## Control of the minimum direct gap of MgS (rock salt) through the strain along [001] under uniaxial stress

The aim was a minimum direct gap of 5.21 eV for MgS (rock salt), within 0.02 eV, by varying the strain along [001] under uniaxial stress. Calculations used G0W0@PBE in VASP. Before these calculations, the structures were relaxed with PBEsol. Only 0, +1, +2 and +3 % are available as settings for the runs.

The run at 0 % gives 5.24 eV.

Since the first run used an extreme setting and came out too high, the search could only continue in one direction. +1 % was next and gave 5.16 eV. Neither 0 % nor +1 % gives a result within the tolerance, although the two settings are neighbours and the target of 5.21 eV lies between their results. The best result is 5.24 eV, for 0 %. A straight line through both results reaches the target at roughly +0.4 %.